### Searching among crystals of space group F-43m for a given formation energy

We have 9 crystals of space group F-43m and want one with a formation energy of -0.5290 eV/atom, allowing 0.0300 eV/atom. Calculations with LDA in SIESTA are made for one candidate at a time.

Earlier calculations give the following values of mean nearest-neighbour distance for the candidates.

| candidate | mean nearest-neighbour distance (Å) |
|---|---|
| LiScCo4Se8 | 2.38 |
| BeSO4 | 1.49 |
| InCoCuAu | 2.65 |
| CuAgAuSn | 2.78 |
| Ni2CuAg | 2.48 |
| NiCuRh4S8 | 2.23 |
| AlNiCu2 | 2.44 |
| CsRbW4S12 | 2.49 |
| InCoNiCu | 2.53 |

We let earlier results for crystals of space group F-43m guide the choice. In those, a larger mean nearest-neighbour distance mostly came with a higher formation energy.

We begin with BeSO4, for which the calculation gives -2.0153 eV/atom. The result is below the target. We therefore try LiScCo4Se8, with a larger mean nearest-neighbour distance of 2.38 Å, and obtain -0.4939 eV/atom. This is too high, so we turn to a crystal with a smaller mean nearest-neighbour distance: NiCuRh4S8, whose mean nearest-neighbour distance is 2.23 Å. It gives -0.6858 eV/atom. With three runs completed, the search has found nothing, and it is worth seeing why it stops. The rule guiding the search, applied to the results so far, calls for a mean nearest-neighbour distance between 2.23 Å and 2.38 Å when aiming at -0.5290 eV/atom. No untried candidate falls between those values. The closest we came was -0.4939 eV/atom, for LiScCo4Se8.